This search targets an electronic permittivity of 3.59, within 0.01, for Mg3ZnO4 (P4/mmm). The variable is the pressure, and PBEsol calculations in the unnamed code supply each value. Runs are available at 0, 5, 10 and 20 GPa and at no other settings.

The search starts at 0 GPa, where the result is 3.74. With the first run at the edge of the range and its value too high, every remaining candidate lies on one side. The search turns to 5 GPa and obtains 3.69. The last step goes the right way but not far enough, so the next run moves further, to 10 GPa, and gives 3.65. Drawing a straight line through the two latest results puts the target near 17.5 GPa. At 20 GPa, the closest setting on offer, the result is 3.58. This meets the target of 3.59 within the tolerance, so no further runs are needed.